**Tuning the density of HfSe2 (CdI2 type) by biaxial strain in the (0001) plane**

The target is a density of 8.086 g/cm³ for HfSe2 (CdI2 type), with a tolerance of 0.020 g/cm³. The setting varied is biaxial strain in the (0001) plane, and each point is calculated with LDA in Quantum ESPRESSO 7.5. Only -3, -2, -1 and 0 % can be used as settings for the runs.

At 0 %, the first calculation yields 7.956 g/cm³. Because stretching a crystal usually lowers its density, a value that is too low points to −1 % as the next setting. That run gives 8.086 g/cm³. That matches the target of 8.086 g/cm³ within the tolerance, and the search stops here.